Of 8 crystals of space group P4/mmm that contain oxygen, one with a band gap of 1.634 eV, within 0.100 eV, is sought. Each candidate is calculated in turn with revPBE+D3(BJ) in CP2K.

Mean nearest-neighbour distance of the candidates, from earlier calculations:

```
candidate  mean nearest-neighbour distance (Å)
InPbO2                                   2.546
MgCdO2                                   2.276
LiInO                                    2.150
Mg3ZnO4                                  2.105
Ba2CaPbO                                 2.835
BaCa2PbO                                 2.738
Na2CaOF2                                 2.306
MgZnO2                                   2.131
```

The choice is guided by earlier results for crystals of space group P4/mmm that contain oxygen, in which those with a larger mean nearest-neighbour distance mostly have a smaller band gap.

First candidate: InPbO2, with a band gap of 0.000 eV.

Too low, so a crystal with a smaller mean nearest-neighbour distance is next: MgZnO2, with mean nearest-neighbour distance 2.131 Å. It gives 1.630 eV.

The result matches the target 1.634 eV, so this is the crystal looked for. The search stops after two runs.